We have 13 crystals of three elements, and we want to find one with a bulk modulus of 76.05 GPa, within 7.00 GPa. The bulk modulus is calculated with PBEsol in the unnamed code, one candidate at a time.

The table below lists the volume per atom of each candidate, known from earlier calculations.

| candidate | structure | volume per atom (Å³) |
|---|---|---|
| CaTeO4 | Cmcm | 15.15 |
| Al4As3P | P-43m | 22.21 |
| Sn2As2O7 | Fd-3m | 12.16 |
| Al2GeC | P6_3/mmc | 13.10 |
| PdIrGe2 | Pmc2_1 | 15.60 |
| ThMoB4 | Cmmm | 11.12 |
| OsTeSe | Pmn2_1 | 20.47 |
| ScNiGe | P-62m | 14.97 |
| Nb2VRe | P2/m | 15.50 |
| ThRb2F6 | P-62m | 17.10 |
| MgTiO3 | R3c | 10.16 |
| Ru4Si3C | R3 | 12.35 |
| ZnHgSe2 | Cm | 25.43 |

Earlier calculations on crystals of three elements show a trend that guides our choice: crystals of this kind with a larger volume per atom mostly have a lower bulk modulus.

We begin the search with ThMoB4. The result is 235.17 GPa. Since the value exceeds the target, the next candidate should have a larger volume per atom. The calculation for Al4As3P, whose volume per atom is 22.21 Å³, gives 75.79 GPa. This falls within the tolerance, so the search is complete after two runs, and this crystal is our answer.